For MnCd2Rh (Heusler), the pressure is sought at which the mean nearest-neighbour distance equals 2.779 Å to within 0.003 Å. The calculations employ SevenNet-0 and were run in SevenNet. Only the settings 0, 1.5, 3, 4.5 and 6 GPa are open to calculation in the present work.

The initial run was made at 0 GPa and produced 2.824 Å. It is established that pressure usually brings the atoms closer together. Given that the value so far is too high, the next setting to examine is 3 GPa, and its result is 2.795 Å. A straight line through the last two runs reaches the target at about 4.7 GPa. The nearest available setting is 4.5 GPa, which gave 2.781 Å. This value agrees with the target of 2.779 Å within the tolerance, and the search ends here.

All of the runs discussed in this section are collected below in chronological order.

| pressure (GPa) | mean nearest-neighbour distance (Å) |
|---|---|
| 0 | 2.824 |
| 3 | 2.795 |
| 4.5 | 2.781 |